Task: among 13 crystals that contain hafnium, find one with a Fermi velocity of 4.6 ×10⁵ m/s ± 0.3 ×10⁵ m/s. Candidates are calculated one by one with PBEsol in GPAW. The mean nearest-neighbour distance of each candidate, taken from earlier calculations, is listed below.

\begin{tabular}{lr}
\hline
candidate & mean nearest-neighbour distance (Å) \\
\hline
HfTiCN (R3m) & 2.19 \\
BaLu2Hf (P-6m2) & 3.24 \\
HfWN2 (P-3m1) & 2.21 \\
HfTi3 (P-6m2) & 2.86 \\
HfN (rock salt) & 2.25 \\
HfGeN2 (P4/mmm) & 2.25 \\
HfCrMo2 (P2/m) & 2.65 \\
ZrHfAlPt (F-43m) & 2.84 \\
HfP (rock salt) & 2.60 \\
HfTaSiC (R3m) & 2.33 \\
HfAlCoRh (P4mm) & 2.62 \\
HfMoSiC (R3m) & 2.28 \\
HfO (rock salt) & 2.27 \\
\hline
\end{tabular}

In earlier results for crystals that contain hafnium, the Fermi velocity is mostly lower where the mean nearest-neighbour distance is larger. This was taken as a guide for the search among crystals that contain hafnium.

The search begins with HfTi3, which gives 2.5 ×10⁵ m/s. Below target, hence a candidate with a smaller mean nearest-neighbour distance: HfP (mean nearest-neighbour distance 2.60 Å) gives 8.9 ×10⁵ m/s. By the linear estimate, the mean nearest-neighbour distance should be about 2.77 Å. Nearest among the remaining crystals: ZrHfAlPt, 2.84 Å, giving 2.4 ×10⁵ m/s. From a straight line through the latest two points, a mean nearest-neighbour distance of about 2.76 Å is expected. HfCrMo2 (2.65 Å) is calculated next: 4.4 ×10⁵ m/s. The crystal sought is therefore this one. No further candidates were examined.